The question here is which pressure brings the mean nearest-neighbour distance of Ir (fcc) to 2.7211 Å, within 0.0004 Å. We answer it with MACE-MPA-0 calculations in MACE. Results can be obtained for 0, 1.5, 3 and 4.5 GPa and nothing in between.

The search opens at 0 GPa, with a result of 2.7271 Å.

Physics gives a clear hint here, since pressure usually brings the atoms closer together. As the value so far is too high, the next step is 1.5 GPa, which yields 2.7241 Å.

A linear estimate from the last two runs points to about 3.0 GPa. The nearest setting we can use is 3 GPa, and it gives 2.7212 Å.

With this result inside the tolerance, the search is complete after three runs.